**Setting biaxial strain in the (001) plane to obtain a target density for WMo3N2 (Cm)**

The question was which biaxial strain in the (001) plane gave WMo3N2 (Cm) a density of 11.287 g/cm³, within 0.007 g/cm³. It was answered with calculations using SevenNet-l3i5 in SevenNet. Only the settings -0.5, 0, +0.5 and +1 % were available for the runs.

A first calculation was made at 0 %. The result was 11.322 g/cm³.
The current value was too high, and stretching a crystal usually lowers its density. Accordingly, +1 % was chosen as the next setting. Its run gave 11.237 g/cm³.
A straight line through the last two runs reached the target at about +0.41 %. The nearest setting available was +0.5 %, which gave 11.291 g/cm³.
This value was accepted as within the tolerance, which ended the search.